Which of 11 crystals of space group R3m has a Debye temperature of 516 K, within 10 K? We answer this by calculating candidates one by one with SevenNet-0 in SevenNet. For each candidate, the mean atomic mass is known in advance, as listed here.

| candidate | mean atomic mass (u) |
|---|---|
| HfTi2Nb2N5 | 53.01 |
| ZrSn3TeS7 | 66.61 |
| ZrHf2TiN4 | 69.01 |
| NaFe4BiO8 | 41.67 |
| AlGaIn3P5 | 59.60 |
| Ga7As2P5 | 56.63 |
| ScZnInO4 | 41.31 |
| SrCaPt3O8 | 64.69 |
| ZnCd4Te4Se | 110.44 |
| In4CdSb4S | 109.08 |
| MgAlInO4 | 32.87 |

Since earlier results for crystals of space group R3m show that a higher mean atomic mass mostly goes with a lower Debye temperature, this trend serves as a guide in the search. The first candidate is AlGaIn3P5, and its Debye temperature comes out as 300 K. That falls short, so a crystal with a lower mean atomic mass is next. For ScZnInO4, with a mean atomic mass of 41.31 u, we find 432 K. The value lies below the target, so the next candidate should have a lower mean atomic mass. We choose MgAlInO4 (32.87 u) and obtain 518 K. It matches the target of 516 K, and the search stops with this crystal.